## A target effective hole mass among crystals of space group I-42d

This search covers 11 crystals of space group I-42d. The goal is an effective hole mass of 0.141 mₑ, within 0.030 mₑ. Each candidate is calculated in turn with r2SCAN in VASP 6.6.1. The table below lists the band gap of each candidate. These values come from earlier calculations.

| candidate | band gap (eV) |
|---|---|
| KGaS2 | 3.2 |
| Sc2SnTe | 0.6 |
| GaAgSe2 | 0.8 |
| Mg2TiO4 | 4.9 |
| CaSiAs2 | 1.2 |
| Ga2SiSe | 1.4 |
| SrSiAs2 | 1.2 |
| GaCuSe2 | 0.6 |
| AgInTe2 | 0.5 |
| GaCuTe2 | 0.7 |
| AlAuSe2 | 0.6 |

Among crystals of space group I-42d, a larger band gap usually goes with a larger effective hole mass. The search uses this to pick the next candidate.

First, SrSiAs2 is calculated. It gives 0.303 mₑ. This lies above the target. Next is GaAgSe2, whose band gap is smaller, at 0.8 eV. Its result is 0.245 mₑ. The result is above the target. The next candidate should have a smaller band gap. That is GaCuSe2, at 0.6 eV, which gives 0.211 mₑ. This is too high. So a crystal with a smaller band gap is next: AgInTe2, with 0.5 eV. It gives 0.144 mₑ. This crystal reaches 0.141 mₑ within the tolerance. The search stops here.